# Locating the share of S replaced by Se at which SiS2 (CdI2 type) attains a given maximum zone-centre vibration frequency

Using LDA in VASP, we determined the share of S replaced by Se required for the maximum zone-centre vibration frequency of SiS2 (CdI2 type) to equal 470.8 cm⁻¹ within 5.0 cm⁻¹. Runs are available at 0, 25, 50, 87.5 and 100 % and at no other settings.

The first run was performed at 50 % and gave 521.2 cm⁻¹. The result lies above the target. To establish the trend, a second point was calculated at 0 %, giving 571.8 cm⁻¹. The last two results, joined by a straight line, point to about 100 %. A calculation at the nearest available setting, 100 %, gave 467.4 cm⁻¹. The result is within the tolerance, and no further runs were needed. In total the search took three runs.